At which biaxial strain in the (001) plane does the volume per atom of GaAs (zinc blende) come to 23.57 Å³, within 0.04 Å³? We answered this with PBE calculations in CP2K. Only -3, -2, -1 and 0 % are available as settings for the runs.

The first run, at 0 %, gives 23.85 Å³. The current result is too high. Because stretching a crystal usually gives it more volume, the search moved to −2 %, which gave 23.29 Å³.

From a straight line through the last two results, the target lies at about −1.0 %. At −1 %, the closest setting, the value is 23.57 Å³. This lies within the tolerance, which ends the search after three runs.